Fe5Co4Ni3Pt2 (P4mm): finding the right strain along [001] under uniaxial stress for a target uniaxial stress

Task: tune the strain along [001] under uniaxial stress until Fe5Co4Ni3Pt2 (P4mm) has a uniaxial stress of -1.27 GPa, within 0.20 GPa. All runs are PBE in VASP. The available settings are limited to -3, -1.5, +1.5 and +3 %, and the answer must be sought among these.

We started at +3 % and got 2.03 GPa. -1.5 % is the next setting to try, since the current value is too high and more stretching needs more tensile stress. It comes out at -1.28 GPa. Close enough to -1.27 GPa, so we're done. Between the runs, interpolation gives about -1.49 % for exactly -1.27 GPa.